### Picking a crystal by its band gap from crystals that contain yttrium

Which of 9 crystals that contain yttrium has a band gap of 1.46 eV, within 0.10 eV? I calculate the band gap with revPBE in GPAW 26.7.0, one candidate at a time. The crystal structures come from an earlier relaxation with PBE. I list the known mean atomic mass for each candidate here.

<table>
<tr><th>candidate</th><th>mean atomic mass (u)</th></tr>
<tr><td>Y2MgSe4 (spinel)</td><td>74</td></tr>
<tr><td>NaYZr2O6 (Fm-3m)</td><td>39</td></tr>
<tr><td>YScAl2Ga4N8 (I-4m2)</td><td>36</td></tr>
<tr><td>YAlIn2N4 (Cm)</td><td>50</td></tr>
<tr><td>KYPt2Sb2 (Pmm2)</td><td>127</td></tr>
<tr><td>KYPt2Bi2 (Pmm2)</td><td>156</td></tr>
<tr><td>NaYS2 (R-3m)</td><td>44</td></tr>
<tr><td>Y3GaIn2N6 (P4mm)</td><td>54</td></tr>
<tr><td>Y2ZnSe4 (spinel)</td><td>80</td></tr>
</table>

In earlier results for crystals that contain yttrium, the mean atomic mass and the band gap mostly move in opposite directions: a higher mean atomic mass usually means a smaller band gap. I let this guide the search.

My first calculation is for KYPt2Sb2, which gives 0.00 eV. Since the value is too low, I move to Y2MgSe4, whose mean atomic mass is lower at 74 u. The result is 1.42 eV. This is the crystal I was after, which ends the search.